We want to find the biaxial strain in the (0001) plane at which SrBiAsO6 (P312) has a band gap of 3.88 eV, allowing 0.05 eV either way. Each run is a calculation with HSE06 in the unnamed plane-wave code. Runs are available at -2.4, -1.2, 0, +1.2 and +2.4 % and at no other settings.

We start at 0 % and get 3.40 eV. We are below the target, so we need a second point to see the trend. At -2.4 % we get 3.87 eV. That is within the tolerance, and no further runs are needed.